Among 11 crystals of space group Cm, a crystal is sought whose formation energy lies within 0.090 eV/atom of -0.826 eV/atom. The formation energy is obtained candidate by candidate from SevenNet-l3i5 calculations in SevenNet 0.13.0. Each candidate's mean atomic mass, known beforehand, is given in the following table.

\begin{tabular}{lr}
\hline
candidate & mean atomic mass (u) \\
\hline
La2ScAlO6 & 45 \\
AlGaO3 & 29 \\
LuZrAu3Pt & 175 \\
Cd2Cu2SeS3 & 66 \\
Mg2Sn2SeS3 & 58 \\
MgZn4HgO6 & 49 \\
In3Sb2As & 110 \\
Cr5Te3S5 & 62 \\
AlGa4SbAs3P & 68 \\
Al3Ga2InP6 & 43 \\
LuAlGa2O6 & 44 \\
\hline
\end{tabular}

The choice among the candidates draws on earlier results for crystals of space group Cm, in which those with a higher mean atomic mass mostly also have a higher formation energy. The first candidate is In3Sb2As, whose formation energy comes out as -0.149 eV/atom. The result lies above the target. Accordingly, AlGa4SbAs3P was selected, whose mean atomic mass of 68 u is lower. Its calculation yielded -0.337 eV/atom. Since the value exceeds the target, the next candidate was chosen with a lower mean atomic mass. This is MgZn4HgO6, at 49 u, and the result was -1.387 eV/atom. From a linear estimate through the last two points, a mean atomic mass of about 59 u is expected to meet the target. Mg2Sn2SeS3, with 58 u, lies closest, and it gave -0.830 eV/atom. This crystal meets the requirement, and the search is accordingly closed.